Locating the strain along [110] under uniaxial stress that gives ZnTe (zinc blende) a chosen density

The aim is to find the strain along [110] under uniaxial stress at which the density of ZnTe (zinc blende) reaches 5.46 g/cm³, to within 0.01 g/cm³. Calculations with PBE in VASP 6.6.1 are used for this. The choice of setting is confined to -1.5, 0, +1.5 and +3 %.

At 0 %, the first result is 5.43 g/cm³. With the result too low and given that stretching a crystal usually lowers its density, the search moves to -1.5 %: 5.47 g/cm³.

That meets the target of 5.46 g/cm³ within the tolerance, and the search stops after two runs. For exactly 5.46 g/cm³, interpolation between the runs gives a setting of about -1.13 %.